# Matching a target minimum optical phonon frequency within crystals that contain arsenic

This entry records a search among 9 crystals that contain arsenic for a minimum optical phonon frequency of 46.7 cm⁻¹, within 0.9 cm⁻¹. I run PET-OMat-S+D3(BJ) in UPET for one candidate at a time. For each candidate the table gives the known mean atomic mass.

| candidate | mean atomic mass (u) |
|---|---|
| SbAsTe2S (R3m) | 97 |
| Ga2AsP (R3m) | 61 |
| BaCd2AsP (P4mm) | 94 |
| CdSiAs2 (I-42d) | 73 |
| BiAsTe2Se (R3m) | 124 |
| In3AsP2 (Imm2) | 80 |
| As2Te2Se (C2/m) | 97 |
| Al2GaAsP2 (I-4m2) | 43 |
| In4As3P (P-43m) | 89 |

Earlier results for crystals that contain arsenic show that those with a higher mean atomic mass mostly have a lower minimum optical phonon frequency. I use this to guide the choice.

Starting with BiAsTe2Se, I obtain a minimum optical phonon frequency of 44.2 cm⁻¹. Too low, so I move to a lower mean atomic mass and pick SbAsTe2S (97 u). The result is 46.8 cm⁻¹. This crystal meets the target within the tolerance, and I stopped after two runs.